Search over biaxial strain in the (110) plane for a chosen Fermi velocity of LiInO (P4/mmm)

This section searches for the biaxial strain in the (110) plane at which LiInO (P4/mmm) has a Fermi velocity of 6.50 ×10⁵ m/s, within 0.06 ×10⁵ m/s. The runs use PBEsol in SIESTA 5.4.2. The data set covers 0, +1.5, +3 and +4.5 % and no intermediate settings.

A first calculation at +3 % yields 7.04 ×10⁵ m/s. Too high so far. A single point cannot tell which way the value moves, so another run is made at 0 %, giving 7.69 ×10⁵ m/s. The last two runs, joined by a straight line, point to about +5.5 %. The nearest setting available is +4.5 %, and it gives 6.54 ×10⁵ m/s. This is within the tolerance, so the search ends here.